## A search among crystals of three elements for a chosen maximum atomic spin moment

Among 11 crystals of three elements, I wanted to find one with a maximum atomic spin moment of 6.66 μB, allowing 0.20 μB. Rather than calculating all of them, I computed the maximum atomic spin moment with PBE+U in VASP for one candidate after another. For each candidate I already have the volume per atom from previous calculations, which the following table lists.

| candidate | structure | volume per atom (Å³) |
|---|---|---|
| Gd6GaRu2 | Immm | 26.2 |
| FeOs2O6 | P2_1/c | 11.0 |
| RbNi2F6 | C2/c | 15.1 |
| CrAg2F6 | P-3m1 | 14.8 |
| EuPt4C | Pnma | 16.9 |
| Ni3BiF12 | Im-3m | 15.9 |
| RbV2F7 | Cmmm | 13.8 |
| Ca3Gd2Al9 | R3m | 22.1 |
| Gd5In11Co6 | Cmmm | 21.1 |
| CaV2O4 | Pnma | 11.1 |
| Cr2WO6 | P4_2/mnm | 11.0 |

In earlier results for crystals of three elements, the volume per atom and the maximum atomic spin moment have mostly risen together, a larger volume per atom going with a larger maximum atomic spin moment. I follow this trend in picking the next candidate.

The search starts with Cr2WO6. Its maximum atomic spin moment is 2.94 μB. This is too low, so I turned to a crystal with a larger volume per atom: Gd5In11Co6, whose volume per atom is 21.1 Å³. It gives 6.97 μB. The result is above the target. Moving to a smaller volume per atom, I took Ni3BiF12, at 15.9 Å³, which gives 1.72 μB. Too low. The next choice is therefore EuPt4C, with a larger volume per atom of 16.9 Å³. Its result is 6.71 μB. I stop here, since this crystal meets the target of 6.66 μB.